## Reaching a target maximum zone-centre phonon frequency without LO shift in TiW (Cmmm) by adjusting the biaxial strain in the (001) plane

We seek the biaxial strain in the (001) plane at which TiW (Cmmm) has a maximum zone-centre phonon frequency without LO shift of 239.3 cm⁻¹, to within 0.8 cm⁻¹. The answer comes from PBEsol calculations run in the unnamed code. Calculations are available only at -2, -1, 0, +1 and +2 %.

At −1 %, the first calculation gives 243.1 cm⁻¹. The value so far exceeds the target. To find the direction, a second run is made at +1 %, which gives 234.4 cm⁻¹. Fitting a straight line through the last two runs suggests about −0.1 %. At 0 %, the nearest available setting, the value is 239.8 cm⁻¹. This result is within the tolerance. No further run is needed.